Young's modulus screening of crystals that contain tin

The task is to find which of 8 crystals that contain tin has a Young's modulus of 283.2 GPa, within 5.0 GPa. We calculate the Young's modulus one candidate at a time with PBE+D3(BJ) in SIESTA 5.4.2. Earlier calculations give the formation energy of each candidate, as listed below.

```json
[
  {"candidate": "Li2SnF6", "structure": "P-31m", "formation energy (eV/atom)": -2.9705},
  {"candidate": "Mg6SiGeSn", "structure": "Imm2", "formation energy (eV/atom)": -0.1934},
  {"candidate": "Ge2SnSe3S3", "structure": "P31m", "formation energy (eV/atom)": -0.3288},
  {"candidate": "SiSnC2", "structure": "P6_3mc", "formation energy (eV/atom)": 0.4225},
  {"candidate": "MgSnN2", "structure": "R3m", "formation energy (eV/atom)": -0.4295},
  {"candidate": "ZnSn3O4", "structure": "Pmm2", "formation energy (eV/atom)": -1.2440},
  {"candidate": "KAgSnF6", "structure": "F-43m", "formation energy (eV/atom)": -2.2571},
  {"candidate": "CsSnI2Cl", "structure": "Pmmm", "formation energy (eV/atom)": -1.4815}
]
```

The choice draws on earlier results for crystals that contain tin: where the formation energy is higher, the Young's modulus is mostly higher as well.

Starting with MgSnN2, we obtain 135.2 GPa. Too low. The next choice is SiSnC2, with a higher formation energy of 0.4225 eV/atom, and it returns 279.8 GPa. SiSnC2 lands at 279.8 GPa, within tolerance, and ends the search after two runs.